**Which of the crystals of space group P3m1 reaches a given basal-plane lattice thermal conductivity at 300 K**

The runs below search 8 crystals of space group P3m1 for one whose basal-plane lattice thermal conductivity at 300 K is 10.8 W/(m K), allowing 0.9 W/(m K) either way. Each run covers one candidate and uses PET-OMAD-S in UPET. The table below lists the Debye temperature of each candidate, taken from earlier calculations.

| candidate | elastic Debye temperature (K) |
|---|---|
| Al2Ga4Sb3P3 | 294.9 |
| CdZnS2 | 269.1 |
| CdHgS2 | 177.1 |
| AlIn2Sb3 | 220.2 |
| Zn3HgSe2S2 | 245.0 |
| GaAlSb2 | 250.7 |
| ZnCdO2 | 288.0 |
| Al2GaP3 | 464.8 |

Among crystals of space group P3m1, earlier results suggest that a higher Debye temperature mostly goes with a higher basal-plane lattice thermal conductivity at 300 K. The search uses this to choose the next candidate. Al2GaP3 is calculated first, with a result of 48.1 W/(m K). Too high, so the next choice is GaAlSb2, whose Debye temperature is lower (250.7 K). The result is 26.1 W/(m K). The last result is too high, so a crystal with a lower Debye temperature is next: CdHgS2, whose Debye temperature is 177.1 K. It gives 2.3 W/(m K). By a linear estimate from the last two results, the target corresponds to a Debye temperature near 203.4 K. The closest remaining candidate is AlIn2Sb3 (220.2 K), which yields 10.5 W/(m K). This crystal meets the target of 10.8 W/(m K), which ends the search.